I looked for a longitudinal speed of sound of 3.980 km/s, within 0.100 km/s, among 10 crystals that contain aluminium. Each candidate was calculated in turn, using PBE in CP2K 2026.2.

For guidance I used the mean atomic mass, which is known for all of them:

| candidate | mean atomic mass (u) |
|---|---|
| AlGaAu (half-Heusler) | 97.9 |
| Al2InAs3 (P3m1) | 65.6 |
| Al3InSb4 (P-43m) | 85.4 |
| Al3SbAs2 (Imm2) | 58.8 |
| Al2GaInN4 (P-4m2) | 36.8 |
| Al2Ru (antifluorite) | 51.7 |
| AlSb (zinc blende) | 74.4 |
| Al2CoCu (P4/mmm) | 44.1 |
| Al2AsP (P3m1) | 40.0 |
| AlBPN (Pmc2_1) | 20.7 |

The choice follows a trend seen for crystals that contain aluminium: where the mean atomic mass is higher, the longitudinal speed of sound is mostly lower.

Al2AsP came first, with a result of 6.631 km/s.

That is too high, so I picked a crystal with a higher mean atomic mass: Al3InSb4, at 85.4 u. It gave 4.292 km/s.

A straight line through the last two results puts the target at a mean atomic mass of about 91.5 u. Of those left, AlGaAu comes nearest, at 97.9 u. It gave 3.843 km/s.

The search came up empty after three runs. For a target of 3.980 km/s, the results and the search rule say the mean atomic mass should lie between 85.4 u and 97.9 u. No untried candidate does. AlGaAu was the closest, at 3.843 km/s.